Using VASP at the G0W0@PBE level, we search for the biaxial strain in the (0001) plane at which GaAs (wurtzite) attains a band gap of 1.096 eV, to within 0.010 eV. The calculations employ structures relaxed in advance with PBEsol. Runs are available exclusively at -1.5, -0.75, 0, +0.75 and +1.5 %, and no intermediate settings were examined.

At 0 %, the first run returns 1.180 eV. With the result too high and only one point available, the trend cannot be inferred, so we also calculate at +0.75 %, obtaining 1.091 eV. The result agrees with 1.096 eV to within the tolerance, so the search ends here, after two runs in total.